The aim was to find the share of N replaced by C at which the lattice parameter b of TaMoN2 (Pmm2) reached 4.9942 Å, within 0.0050 Å. This was determined by calculations with PET-OMAD-S in UPET 0.3.1. Runs were possible only at the following settings: 0, 16.7, 66.7, 83.3 and 100 %.

The initial setting was 83.3 %, for which 5.0648 Å was obtained. The result exceeded the target. With only one run, the direction of change was not yet known, so a further run was made at 66.7 %, which gave 5.0485 Å. Drawing a straight line through the two most recent results gave an estimate of about 11 %. At 16.7 %, the nearest setting available, the value was 4.9970 Å. This value satisfied the tolerance set for the target, and the search finished after three runs in total.